To identify which of 12 crystals that contain magnesium reaches a minimum direct gap of 2.064 eV within 0.100 eV, the minimum direct gap is calculated candidate by candidate with PBE as implemented in CP2K 2026.2. Prior to these calculations, the structures were relaxed with PBEsol. For all candidates the mean atomic mass is available beforehand, as given below.

| candidate | structure | mean atomic mass (u) |
|---|---|---|
| Mg4ZnO5 | C2/m | 24.3 |
| Mg2Zn3S5 | R3m | 40.5 |
| MgTiTa2O8 | P2 | 46.8 |
| Mg3HgTe3S | P3m1 | 86.0 |
| Mg2Zn5O7 | Cm | 34.8 |
| MgCdW2O8 | P2 | 52.7 |
| SrCaMg4Bi4 | P2/m | 106.1 |
| MgTi2O5 | Cmcm | 25.0 |
| KNaMg2As2 | P4mm | 43.4 |
| Mg6WSeO12 | R-3 | 30.0 |
| MgGa2Se2S2 | C2 | 55.1 |
| Mg3FeS8 | R-3 | 32.1 |

Earlier results for crystals that contain magnesium show that those with a higher mean atomic mass mostly have a smaller minimum direct gap. This trend was used to guide the choice of candidates.

The first candidate is MgTiTa2O8, for which a minimum direct gap of 2.801 eV is obtained. To lower the result, a crystal with a higher mean atomic mass is selected: MgGa2Se2S2 (55.1 u). Its calculation yields 2.236 eV. The result lies above the target. Accordingly, Mg3HgTe3S, whose mean atomic mass of 86.0 u is higher, is calculated next and gives 0.505 eV. No further crystal was identified. From the results obtained so far and the rule used to guide the search, the desired crystal is expected to have a mean atomic mass between 55.1 u and 86.0 u, yet none of the remaining candidates falls in this interval. The closest value was found for MgGa2Se2S2, at 2.236 eV.